# Searching crystals that contain aluminium for a target elastic constant C44

Among 9 crystals that contain aluminium, we look for one whose elastic constant C44 equals 123.1 GPa to within 4.0 GPa. The elastic constant C44 is calculated with SevenNet-l3i5+D3(BJ) in SevenNet 0.13.0, one candidate after another. Each candidate's formation energy is already available from earlier calculations, and the table below sets these values out.

```
candidate           formation energy (eV/atom)
ScAl2InO6 (P-3m1)                        -2.85
Y2ScAlN4 (P-42m)                         -1.48
Sc4AlN5 (I4/mmm)                         -1.90
Al2Ga6TeSe7 (P3m1)                       -0.54
Al5GaN6 (P31m)                           -1.39
AlIn3Sb2P2 (R3m)                         -0.09
Li2AlGaGe2 (R3m)                         -0.32
Al2GaInN4 (P-42m)                        -0.87
GaAlN2 (P3m1)                            -1.07
```

Within crystals that contain aluminium, earlier results show that a lower elastic constant C44 is mostly found together with a higher formation energy, and we let this guide the choice.

For the first candidate, Y2ScAlN4, the elastic constant C44 comes to 52.0 GPa. Since the value is too low, the search turns to a lower formation energy, choosing ScAl2InO6 (-2.85 eV/atom). It gives 121.7 GPa. With this result inside the tolerance, we have found the crystal we were looking for.